# Finding the strain along [010] under uniaxial stress at which CsB2C6 (Amm2) reaches a target transverse strain

We look for the strain along [010] under uniaxial stress at which CsB2C6 (Amm2) has a transverse strain of 0.281 %. A difference of 0.030 % is allowed. The runs use PBE in GPAW. The choice is limited to -1.6, -0.8, +0.8 and +1.6 %. A run at a setting in between is not possible.

We begin with +0.8 % and obtain −0.129 %.

So far the result is too low. Because a crystal that is stretched in one direction usually shrinks across it, the next setting is −1.6 %. It gives 0.295 %.

This meets the target. The search is over after two runs.